### Finding a crystal with a chosen band gap among crystals of space group Cm

Among 11 crystals of space group Cm, I want one whose band gap is 1.218 eV, within 0.050 eV. I run GLLB-SC in GPAW 26.7.0, one candidate after another. Before computing the values, I relaxed the structures with PBE+D3(BJ).

I already have the mean atomic mass for each candidate. It is listed here:

```
candidate     mean atomic mass (u)
GaInTeSe                     97.78
WMo4S10                      59.22
As4Se3S3                     63.28
AlCuI3Br                     91.86
W4TeS7                       90.62
Ga3Se2S                      66.53
Bi3SbTe4Se2                 141.70
ZrHfSe2S2                    81.96
PtW2Se2S4                    94.33
Bi2Sb2Te4SeS                128.29
Ga2TeSe                      86.50
```

For crystals of space group Cm, I know from earlier results that the band gap is mostly smaller when the mean atomic mass is higher. I pick candidates accordingly.

As4Se3S3 comes first. It gives 1.285 eV. Too high. Moving to a higher mean atomic mass, the next choice is Ga3Se2S (66.53 u), which yields 1.830 eV. The result for Ga3Se2S moved away from the target, against the rule of thumb. So the mean atomic mass is not all that counts. I continue. As the result is above the target, the next candidate should have a higher mean atomic mass. PtW2Se2S4, at 94.33 u, comes out at 0.423 eV. A straight line through the last two results puts the target at a mean atomic mass of about 78.62 u. Of those left, ZrHfSe2S2 comes nearest, at 81.96 u. It gives 1.212 eV. This crystal meets the target. Done after four runs.